Finding the pressure at which LiI (rock salt) reaches a given transverse speed of sound

We want to find the pressure that brings the transverse speed of sound of LiI (rock salt) to 2.055 km/s, with a tolerance of 0.020 km/s, using PBE calculations in Quantum ESPRESSO. Only the settings 0, 1.5, 3 and 6 GPa are open to calculation, so the search proceeds over this list alone.

A first calculation at 0 GPa yields 1.746 km/s.

The first run sat at the very edge of the available settings, and its value came out too low. That leaves only one direction in which to move, so the next run uses 3 GPa. The result is 2.043 km/s.

This is within the tolerance of the target, so the search ends here.